Biaxial strain in the (010) plane and the in-plane stress of Ge2SeS (Pmn2_1)

For Ge2SeS (Pmn2_1), the aim is an in-plane stress of 2.343 GPa within 0.300 GPa, reached by varying the biaxial strain in the (010) plane. The runs use rev-vdW-DF2 in VASP 6.6.1. Calculations are available only at the settings -3, -1.5, +1.5 and +3 %.

At -3 %, the initial run gives -3.564 GPa.

Physical reasoning fixes the next step. The present value is too low, and more stretching needs more tensile stress, so the search continues with -1.5 %, giving -1.645 GPa.

Following a straight line through the two latest results leads to about +1.6 %. The nearest setting, +1.5 %, produces 1.310 GPa.

By a linear estimate through the last two points, the target lies at about +2.5 %. The next run therefore uses +3 % and gives 2.378 GPa.

With the result inside the tolerance, the search is complete after four runs.